The question is which of 9 crystals of two elements has a formation energy of -3.54 eV/atom, within 0.06 eV/atom. The formation energy is calculated with PBEsol in Quantum ESPRESSO 7.5, one candidate at a time.

The candidates and their known mean atomic masses are as follows.

```
candidate   structure  mean atomic mass (u)
Nb2Mo3         I4/mmm                 94.73
ZrO2             Pbca                 41.07
Nb3Mo           Fm-3m                 93.67
PtIr3      Cu3Au type                192.94
ZrS2           Pca2_1                 51.78
ZrP2           P6/mmm                 51.06
Mo3Si           Pm-3n                 78.98
InSn             C2/m                116.76
InAu3           P-6m2                176.43
```

For crystals of two elements, earlier results link the mean atomic mass to the formation energy. A higher mean atomic mass mostly means a higher formation energy. Candidates are chosen accordingly.

The search starts with Nb2Mo3. The calculated formation energy is -0.09 eV/atom. The value lies above the target. So the next candidate should have a lower mean atomic mass. ZrO2 is chosen, at 41.07 u. Its result is -3.54 eV/atom. This crystal matches the target of -3.54 eV/atom. The search is complete after two runs.